The volume per atom at which GaN (zinc blende) has the wanted band gap

Goal: find the volume per atom at which GaN (zinc blende) has a band gap of 2.10 eV (±0.02 eV). All runs used revPBE in VASP. Runs are only available at 10.757, 10.845, 11.215, 11.444 and 11.673 Å³.

A first run at 11.444 Å³ gives 1.76 eV. That is too low, and one run doesn't tell which way to go, so I tried 11.215 Å³: 1.89 eV. A linear estimate from the last two runs points to about 10.845 Å³, so I ran the nearest setting, 10.845 Å³: 2.11 eV. This is within the tolerance, and the search is done.

Full list of runs, in the order in which they were done:

| volume per atom (Å³) | band gap (eV) |
|---|---|
| 11.444 | 1.76 |
| 11.215 | 1.89 |
| 10.845 | 2.11 |